At which biaxial strain in the (001) plane does the volume per atom of TiWO5 (Pmn2_1) come to 13.863 Å³, within 0.030 Å³? This is answered by PET-OMat-S calculations carried out in UPET. Calculations can be carried out only at -1.6, -0.8, 0, +0.8 and +1.6 %.

Starting at 0 %, the result is 13.572 Å³.
It is known that stretching a crystal usually gives it more volume. With the current value too low, +1.6 % was therefore chosen next, and 13.848 Å³ was obtained.
With this, 13.863 Å³ is matched within the tolerance after two runs, and the search is closed.